A search over the pressure for a target mean nearest-neighbour distance of Sc2O3 (R-3c)

The question is this. At which pressure does the mean nearest-neighbour distance of Sc2O3 (R-3c) reach 2.066 Å, within 0.001 Å? Calculations with PBE in SIESTA will answer it. Runs are possible at 0, 2, 4 and 6 GPa, and at no other setting.

We begin at 0 GPa. The result is 2.074 Å.

So far the result is too high. It is known that pressure usually brings the atoms closer together. The search therefore moves to 2 GPa. The value there is 2.066 Å. This is within the tolerance. No further run is needed.